Solving for biaxial strain in the (001) plane: the density of NbV2In (Ama2)

For NbV2In (Ama2), we search for the biaxial strain in the (001) plane at which the density equals 7.656 g/cm³ within 0.009 g/cm³. All runs use PBE in GPAW 26.7.0. The set of possible settings consists of -1.5, -0.75, 0, +0.75 and +1.5 % and nothing in between.

The search begins at −1.5 %, which gives 7.798 g/cm³.

We know that stretching a crystal usually lowers its density. With the current value too high, this points to 0 %, which yields 7.700 g/cm³.

A linear estimate puts the target at about +0.67 %. The closest available setting is +0.75 %, which yields 7.657 g/cm³.

With this run the target 7.656 g/cm³ is met within the tolerance. The search is complete after three runs.